## Adjusting the strain along [0001] under uniaxial stress to set the transverse strain of Y2Te2O (P-6m2)

The question here is at which strain along [0001] under uniaxial stress the transverse strain of Y2Te2O (P-6m2) reaches 0.12 %, within 0.03 %. We answer it with PBE calculations in CP2K. For this question the available settings are -2, -1, +1 and +2 %. Intermediate values cannot be run.

The first run, at −2 %, gives 0.29 %. The result so far is too high, and a crystal that is stretched in one direction usually shrinks across it. On that basis the search continues with −1 %, which returns 0.14 %. Since this is within the tolerance, we stop here.